The aim is to find the biaxial strain in the (11-20) plane that brings the volume per atom of ScAuSe2 (P3m1) to 25.43 Å³ within 0.05 Å³. We calculate this with PET-OMAD-S in UPET 0.3.1. We compute this quantity only at -1.2, 0, +1.2 and +2.4 %.

The search begins at 0 %, which yields 25.05 Å³.
With the current value too low, we turn to +2.4 %, because stretching a crystal usually gives it more volume. This run yields 25.78 Å³.
A linear estimate from the last two runs puts the target near +1.2 %, so we run at +1.2 %, the closest available setting, and obtain 25.42 Å³.
This result lies within the tolerance, and the search ends.